### ScGaO3 (C2/m): setting the band gap by strain along [100] under uniaxial stress

At which strain along [100] under uniaxial stress does the band gap of ScGaO3 (C2/m) reach 3.50 eV, within 0.01 eV? We answer this with PBEsol calculations in VASP. The calculations can be run at -3, -2, -1 and 0 % and at no other settings.

At -1 %, the calculation gives 3.47 eV. The result lies below the target. To find the direction, a second run at 0 % follows, giving 3.43 eV.

A straight line through the two latest runs hits the target near -1.7 %, so the next run is at -2 %. It gives 3.50 eV. The result lies within the tolerance, and the search ends after three runs.